To find the share of P replaced by As that brings the band gap of Al2Ga2P3N (Cm) to 1.060 eV (tolerance 0.008 eV), we ran a series of RPBE calculations in SIESTA 5.4.2. For the geometries, we relied on an earlier relaxation with PBE. Within this study, runs can be made at 0, 33.3, 66.7, 83.3 and 100 % and at no other setting.

At 100 %, the initial calculation yields 0.492 eV. 66.7 % was tried next, because the first run, made at the end of the range of settings, gave a value that was too low and left candidates on one side only. It gave 0.528 eV. Continuing beyond the previous setting to 33.3 % gives 1.040 eV. Because the previous step did not go far enough, the next run was at 0 %. It gives 1.078 eV. Neither 0 % nor 33.3 %, which are neighbouring settings, gives a result within the tolerance, although the target of 1.060 eV lies between their values. The closest result is that of 0 %, namely 1.078 eV. A linear estimate between the two points gives about 16 %.